Among 8 crystals of space group P4mm that contain boron, the search looks for a volume per atom of 13.429 Å³, allowing 0.060 Å³. Each candidate is calculated separately with PBE in the unnamed code.

Candidates, with their mean atomic mass as already known:

| candidate | mean atomic mass (u) |
|---|---|
| Hf2Pt3Ir3B2 | 154.1 |
| Hf2Pt3Rh3B2 | 127.3 |
| Ta2Pt3Ir3B2 | 154.5 |
| Ti2Pt3Ir3B2 | 127.9 |
| Mn2Pt3Ir3B2 | 129.3 |
| LaB5C | 29.3 |
| Hf2Co3Pt3B2 | 114.1 |
| Zr2Pt3Ir3B2 | 136.6 |

The search is guided by earlier results for crystals of space group P4mm that contain boron, in which a higher mean atomic mass mostly came with a larger volume per atom. For Zr2Pt3Ir3B2, the first candidate, the volume per atom is 15.099 Å³. Above target, so the next candidate is Hf2Co3Pt3B2, with a lower mean atomic mass of 114.1 u. It gives 13.457 Å³. This matches 13.429 Å³ within the tolerance. The search ends here.